We searched for the biaxial strain in the (0001) plane at which TaNbCo4 (P-3m1) had a volume per atom of 12.921 Å³, allowing a deviation of 0.020 Å³. All runs used MACE-MPA-0 in MACE 0.3.16. We restricted ourselves to -2, -1, 0, +1 and +2 %, because no calculations could be carried out at any other setting.

Our first run was at 0 %. It gave 12.808 Å³. At this point the value was too low. We knew that stretching a crystal usually gives it more volume, so we chose +2 % as the next setting, on the side that this pointed to. It gave 13.045 Å³. We drew a straight line through the last two results. It crossed the target at about +1.0 %, so we ran the nearest available setting, +1 %, and got 12.923 Å³. That result fell within the tolerance of the target, and we ended the search after three runs.